### On the biaxial strain in the (111) plane required for a given maximum zone-centre phonon frequency without LO shift of SiC (zinc blende)

At which biaxial strain in the (111) plane does the maximum zone-centre phonon frequency without LO shift of SiC (zinc blende) come to 990 cm⁻¹, within 2 cm⁻¹? Calculations with Tersoff, carried out in LAMMPS 22 Jul 2025, are used to answer this. Calculations can be carried out only at the following settings: -1, -0.5, 0, +0.5 and +1 %.

At -0.5 %, the first calculation yields 1004 cm⁻¹. The value is too high, and with only one run the direction is undetermined. The second run, at +0.5 %, gives 985 cm⁻¹. With the target bracketed by the runs at -0.5 % and +0.5 %, the next setting is 0 %, which lies in between. It yields 990 cm⁻¹. This result is acceptable within the tolerance, which ends the search.